For Sc3InN4 (P4/mmm), a maximum zone-centre phonon frequency without LO shift of 608.17 cm⁻¹ is wanted, with a tolerance of 0.70 cm⁻¹. The strain along [100] under uniaxial stress is changed from run to run, and the maximum zone-centre phonon frequency without LO shift is calculated each time with PBEsol in VASP. For this question, the settings at which runs can be carried out are -2, -1, 0, +1 and +2 %, and no others.

A value of 611.40 cm⁻¹ is found in the first run, which is made at 0 %.

Since the value is too high and the right direction is not yet known, a second run is made at −2 %. This gives 604.48 cm⁻¹.

From the last two runs, a straight line gives about −0.9 % for the target. The closest available setting, −1 %, is chosen, and 607.95 cm⁻¹ is found.

The result is close enough to the target, 608.17 cm⁻¹, and no further runs are needed. In total, three runs were made.